# Screening point defects in crystals that contain oxygen by change in volume per atom

The question is which of 11 point defects in crystals that contain oxygen has a change in volume per atom of 1.00 %, within 0.10 %. The change in volume per atom is calculated with PBEsol in the unnamed plane-wave code, one candidate at a time.

For reference, the table gives the distance to the site's neighbours of all candidates. The numbers are from earlier calculations.

```
candidate   crystal structure                      defect  mean distance to neighbours (Å)
Nb4O5                P4_2/nmc  Ti-doped, cell of 36 atoms                           2.0666
MgSiO3                   Cmcm  Bi-doped, cell of 30 atoms                           2.2942
ThHf2O6                 P-31m                     5.56% N                           2.2300
Li2PNO2                Cmc2_1                     12.5% C                           1.7234
Hf3N2O3                  Cmcm                     12.5% C                           2.1764
AlFeO3                    R32  Mn-doped, cell of 40 atoms                           1.9318
Ga3InCu4O8              P-3m1                    4.17% Cl                           2.1307
Mg2VO4                 spinel  Cr-doped, cell of 28 atoms                           1.8100
In2Ge2O7                 C2/m                    16.7% Si                           1.6440
MgO                 rock salt                     3.7% Au                           2.2643
MgSb2O6              P4_2/mnm   F-doped, cell of 36 atoms                           2.1628
```

Earlier results for point defects in crystals that contain oxygen show a trend. Those with a larger distance to the site's neighbours mostly have a larger change in volume per atom. This trend guides the choice of candidates.

1. First, Mn-doped AlFeO3 is calculated. It gives -0.34 %.
2. This lies below the target. Next is Ti-doped Nb4O5, whose distance to the site's neighbours is larger, at 2.0666 Å. Its result is -0.56 %.
3. The result for Ti-doped Nb4O5 moved away from the target, against the rule of thumb. So the distance to the site's neighbours is not all that counts. The search goes on. Since the result was too low, we chose Ga3InCu4O8 with 4.17% Cl, with a larger distance to the site's neighbours of 2.1307 Å. It gave 0.95 %.

The result is within the tolerance of the target. This crystal is the answer, found after three runs.